### Selection from crystals that contain calcium by formation energy

Which of 13 crystals that contain calcium has a formation energy of -3.011 eV/atom, within 0.100 eV/atom? Candidates are calculated one after another with PBEsol in VASP. From previous calculations, the volume per atom is available for each candidate. These values are given below.

```
candidate           volume per atom (Å³)
Ca2AlAgTe4 (I-42m)                  36.1
CaTi2S4 (P2/m)                      19.2
RbCaAs (P4/nmm)                     34.1
Ca2TaGaN4 (P4mm)                    14.0
SrCaZrSnO6 (F-43m)                  13.6
CaTi2Sn2 (P4/nmm)                   23.9
CaEu (P4/mmm)                       39.3
CaSnBN (P4/nmm)                     17.2
CaCoNiGe2 (I-4m2)                   15.9
CaCoNiAs2 (I-4m2)                   15.9
Ca4H7F (P-43m)                      13.0
CaFeSbF (P4/nmm)                    17.8
CaTiO2F2 (R3m)                      11.1
```

For crystals that contain calcium, earlier calculations indicate that the formation energy is mostly higher where the volume per atom is larger. Candidates are selected with this in mind. A formation energy of -0.659 eV/atom is obtained for CaCoNiAs2, the first candidate. The result is too high. CaTiO2F2, whose volume per atom is smaller at 11.1 Å³, follows and gives -3.321 eV/atom. A straight line through the last two results puts the target at a volume per atom of about 11.7 Å³. Ca4H7F comes nearest among those left (13.0 Å³) and gives -1.002 eV/atom. For the target of -3.011 eV/atom, the search was concluded without a result. It is inferred from the computed values and the search rule that a volume per atom between 11.1 Å³ and 13.0 Å³ would be needed. No untried candidate is found in that window. The closest computed value, -3.321 eV/atom, belongs to CaTiO2F2.